# Biaxial strain in the (0001) plane required for a given band gap of Si5GeN8 (R-3m)

This section determines the biaxial strain in the (0001) plane required for Si5GeN8 (R-3m) to reach a band gap of 3.64 eV within 0.02 eV. All runs were performed in GPAW at the HSE06@PBE level. All structures were relaxed beforehand with PBE, and these geometries were kept for the present calculations. Only the settings 0, +0.8, +1.6 and +2.4 % can be used for the runs.

The first setting tested was +2.4 %, giving 3.20 eV. A value that was too low was obtained with the first run, which used an extreme setting. Settings on one side only are left to be tried. +0.8 % was run next and yielded 3.50 eV. A straight line through the last two runs reaches the target at about +0.05 %. The nearest available setting, 0 %, gave 3.63 eV. The required value of 3.64 eV is reproduced within the tolerance. No further settings were tried.